The question here: at what strain along [100] under uniaxial stress does the transverse strain of ZrO2 (P2_1/c) reach 0.524 %, within 0.040 %? We answer it with rigid-ion Morse calculations in LAMMPS 22 Jul 2025. In this set of calculations, runs are possible at -2.4, -1.2, +1.2 and +2.4 % and nowhere in between.

Starting at -1.2 %, we obtain 0.241 %.

So far the result is too low. We know that a crystal that is stretched in one direction usually shrinks across it. That points us to -2.4 %, and this run gives 0.500 %. This is within the tolerance, and no further runs are needed.